Calculations with LDA in SIESTA 5.4.2 are run on one candidate at a time to find which of 10 crystals that contain selenium has a maximum zone-centre phonon frequency without LO shift of 178.2 cm⁻¹, within 7.0 cm⁻¹.

Values of the mean nearest-neighbour distance for all candidates, taken from earlier calculations, appear in the following table.

```json
[
  {"candidate": "MgScSe2I", "structure": "I-4m2", "mean nearest-neighbour distance (Å)": 2.6220},
  {"candidate": "SnPb2TeSe2", "structure": "I4/mmm", "mean nearest-neighbour distance (Å)": 3.0253},
  {"candidate": "NaAuSe", "structure": "P6_3/mmc", "mean nearest-neighbour distance (Å)": 2.7619},
  {"candidate": "In4Se3S", "structure": "P3m1", "mean nearest-neighbour distance (Å)": 2.6118},
  {"candidate": "GaInSe2", "structure": "R3m", "mean nearest-neighbour distance (Å)": 2.5505},
  {"candidate": "SnPb2Se3", "structure": "Immm", "mean nearest-neighbour distance (Å)": 2.9996},
  {"candidate": "BiSbSe3", "structure": "C2/m", "mean nearest-neighbour distance (Å)": 2.7399},
  {"candidate": "TiSnSe2S2", "structure": "P2/m", "mean nearest-neighbour distance (Å)": 2.5112},
  {"candidate": "Cu2TeSe", "structure": "P-6m2", "mean nearest-neighbour distance (Å)": 2.5703},
  {"candidate": "Ca2MgSe3", "structure": "P-3m1", "mean nearest-neighbour distance (Å)": 2.8165}
]
```

Earlier results for crystals that contain selenium show that those with a larger mean nearest-neighbour distance mostly have a lower maximum zone-centre phonon frequency without LO shift, and this guided the choice of candidates.

A first calculation, for GaInSe2, returns 274.0 cm⁻¹.

To bring the value down, the search turns to NaAuSe, which has a larger mean nearest-neighbour distance of 2.7619 Å. Its result is 178.7 cm⁻¹.

This crystal is the one that was looked for, and the search stopped here.